Question: which of these 11 crystals of four elements reaches an elastic constant C13 of 122 GPa, within 5 GPa? I answer it by calculating candidates one by one with SevenNet-l3i5 in SevenNet 0.13.0. Earlier calculations give the volume per atom of each candidate, as listed below.

<table>
<tr><th>candidate</th><th>volume per atom (Å³)</th></tr>
<tr><td>Y2AlGaO6 (P-6m2)</td><td>12.45</td></tr>
<tr><td>MgGaInO4 (R3m)</td><td>12.07</td></tr>
<tr><td>Sr2ReGeO6 (P-3m1)</td><td>13.75</td></tr>
<tr><td>Zr3AlMo2N6 (P3m1)</td><td>11.16</td></tr>
<tr><td>ScGa2InS6 (P-3m1)</td><td>21.37</td></tr>
<tr><td>MgHg2Te2Se (I-4m2)</td><td>34.11</td></tr>
<tr><td>Cs4NbTlBr12 (R-3m)</td><td>41.16</td></tr>
<tr><td>Cs4PtRhF12 (P-3m1)</td><td>20.11</td></tr>
<tr><td>Hf3Ti3Si2C4 (P3m1)</td><td>13.45</td></tr>
<tr><td>AlGa4InAs6 (P3m1)</td><td>24.76</td></tr>
<tr><td>NbCrWN3 (R32)</td><td>10.01</td></tr>
</table>

In earlier results for crystals of four elements, the elastic constant C13 is mostly lower when the volume per atom is larger. This tells me which candidate to try.

For AlGa4InAs6, my first candidate, I obtain 33 GPa. The value is too low, so the next candidate is NbCrWN3, with a smaller volume per atom of 10.01 Å³. It yields 143 GPa. A linear estimate from the last two results gives a volume per atom of about 12.83 Å³. The closest remaining candidate is Y2AlGaO6 (12.45 Å³), which yields 142 GPa. The result is above the target. Next I try Sr2ReGeO6, whose volume per atom is larger (13.75 Å³), and obtain 53 GPa. To bring the value up I need a smaller volume per atom, so I calculate Hf3Ti3Si2C4 (13.45 Å³) and find 120 GPa. With this I have found the crystal for the target of 122 GPa after five runs.